Which shear strain between [11-20] and [1-100] gives KNbO3 (R3m) the wanted minimum optical phonon frequency

At which shear strain between [11-20] and [1-100] does the minimum optical phonon frequency of KNbO3 (R3m) reach 179.20 cm⁻¹, within 2.00 cm⁻¹? We answer this with r2SCAN calculations in the unnamed code. The calculations can be run at 0, +1.5, +3 and +4.5 % and at no other settings.

At 0 %, the calculation gives 185.22 cm⁻¹. +1.5 % is tried next and gives 179.72 cm⁻¹. It was the only direction left, because the first run used an extreme setting and its value was too high. This matches the target of 179.20 cm⁻¹ within tolerance. The search stops after two runs.